The target is a minimum direct gap of 1.704 eV, within 0.200 eV. The candidates are 10 crystals of space group R-3c. One candidate at a time is calculated with r2SCAN+rVV10 in VASP.

Each candidate has a volume per atom from earlier calculations. These values are collected in the table.

\begin{tabular}{lr}
\hline
candidate & volume per atom (Å³) \\
\hline
IrTe6Br3 & 31.1 \\
Y2O3 & 14.5 \\
B2O3 & 9.6 \\
B2Te3 & 27.3 \\
B2Se3 & 21.3 \\
TaAgO3 & 12.0 \\
In2O3 & 12.7 \\
AlGaO3 & 9.1 \\
B2S3 & 17.8 \\
LaAlO3 & 10.8 \\
\hline
\end{tabular}

This search draws on earlier results for crystals of space group R-3c. In those, the minimum direct gap was mostly smaller when the volume per atom was larger. The next candidate is chosen accordingly.

The search starts with IrTe6Br3. The result is 1.410 eV.

The result falls short. Next comes B2Te3, with a smaller volume per atom of 27.3 Å³. The calculation gives 0.552 eV.

The calculation for B2Te3 did not bring the target closer. Clearly the volume per atom does not decide alone. The search continues. A result that is too low calls for a smaller volume per atom. The candidate B2Se3 has 21.3 Å³. It yields 1.233 eV.

If the last two results are joined by a straight line, the target corresponds to a volume per atom of roughly 17.2 Å³. Among those not yet calculated, B2S3 (17.8 Å³) is nearest, and the result is 1.532 eV.

This crystal meets the target of 1.704 eV. The search ends here.